To answer at which biaxial strain in the (001) plane the minimum direct gap of AlAs (zinc blende) reaches 2.484 eV within 0.020 eV, runs with G0W0@PBE in ABINIT are carried out. All calculations start from structures relaxed earlier with PBEsol. Within this work, runs are possible at 0, +0.75, +1.5 and +2.25 % and at no other settings.

The first run, at 0 %, gives 2.707 eV. A value that is too high at an end of the range leaves just one direction to go. So the search moves to +1.5 %. This run gives 2.480 eV. With this value inside the tolerance, the search is complete after two runs. By interpolation between the runs, the exact value of 2.484 eV corresponds to about +1.474 %.